Which biaxial strain in the (0001) plane brings the band gap of Al2Ga3InN6 (P3m1) to 0.977 eV, give or take 0.008 eV? The answer comes from PBE calculations in Quantum ESPRESSO 7.5. The data set covers -2.4, -1.2, 0, +1.2 and +2.4 % and no intermediate settings.

First, at +1.2 %: 0.957 eV. One run cannot show the direction, and this one came out too low. The next run, at +2.4 %, gives 0.976 eV. This is within the tolerance, so the search ends here.